Consider SnBi2Te4 (I-4m2). Calculations with PBE in CP2K are used to find the pressure at which its mean nearest-neighbour distance equals 3.14 Å, to within 0.01 Å. Only the settings 0, 1, 2, 3 and 4 GPa are open to calculation, so the search proceeds over this list alone.

Our first run is made at 3 GPa, and it gives 3.09 Å. So far the value is too low. Since pressure usually brings the atoms closer together, the next setting should lie on the side that corrects this, and we therefore try 2 GPa, which gives 3.11 Å. Since the last step helped but fell short, we go on to 1 GPa, which gives 3.14 Å. This is within the tolerance of the target, so the search ends here.